# Finding the thickness of a film with (100) faces that gives TiSnO4 (Pmn2_1) the wanted minimum direct gap

This search concerns TiSnO4 (Pmn2_1). We want the thickness of a film with (100) faces at which its minimum direct gap is 1.763 eV, within 0.020 eV. All runs use PBEsol+U in SIESTA. The structures used here come from an earlier relaxation with PBEsol, which is another method. The available settings are 4.6, 6.2, 7.7 and 9.2 Å. No other values can be used.

First we calculate at 9.2 Å. This gives 1.362 eV. The first run used the setting at one end of the range, and its value is too low. Only settings on one side are left. The next run uses 6.2 Å. It gives 1.575 eV. The last step went the right way, but not far enough. We go further, to 4.6 Å. This gives 1.768 eV. This lies within the tolerance. The search took three runs.